**Strain along [100] under uniaxial stress as a control on the density of BaGeP2O8 (C2/m)**

The aim here is to find the strain along [100] under uniaxial stress at which BaGeP2O8 (C2/m) attains a density of 4.30 g/cm³, to within 0.01 g/cm³. The density is computed with PBEsol in VASP. Calculations are available only at the following settings: -3, -2, -1 and 0 %.

Starting at 0 %, the result is 4.23 g/cm³. The current value is too low, and the physics offers a clear guide here: stretching a crystal usually lowers its density. Following this, the search turns to −1 %, where the value is 4.27 g/cm³.

A straight line through the last two runs reaches the target at about −1.8 %. The nearest available setting is −2 %, which gives 4.30 g/cm³. The value falls within the tolerance, and the search stops here, having used three runs.

Taken together, the runs described above are shown in the table that follows, in the order they were completed.

| strain (%) | density (g/cm³) |
|---|---|
| 0 | 4.23 |
| −1 | 4.27 |
| −2 | 4.30 |